We want the density of states near the Fermi level of VWSi4 (Cmmm) at 0.578 states/eV per atom, within 0.020 states/eV per atom, and need the thickness of a film with (010) faces that gets us there. Method: r2SCAN, program: VASP. The available settings are limited to 3.9, 7.8, 11.7 and 15.6 Å, and the answer must be sought among these.

First run at 3.9 Å: 1.081 states/eV per atom.

Since the first run already used an extreme setting and its value was too high, the search can only move one way. 7.8 Å is next and gives 0.582 states/eV per atom. 7.8 Å does it, with 0.582 states/eV per atom. That is two runs in total.